# Search over strain along [010] under uniaxial stress for a target density in Hf3NbS8 (P2/m)

Which strain along [010] under uniaxial stress gives Hf3NbS8 (P2/m) a density of 5.623 g/cm³, within 0.008 g/cm³? Runs with r2SCAN+D3(BJ) in VASP are used to find it. Runs are available only at -1.5, 0, +1.5 and +3 %.

The search starts at 0 %. The result is 5.724 g/cm³. The last result was too high. The next setting was chosen on the side indicated by a known effect. That effect is that stretching a crystal usually lowers its density. With +3 %, the value is 5.620 g/cm³. No further runs are needed. The tolerance is met. The runs, interpolated, reach exactly 5.623 g/cm³ at about +2.91 %.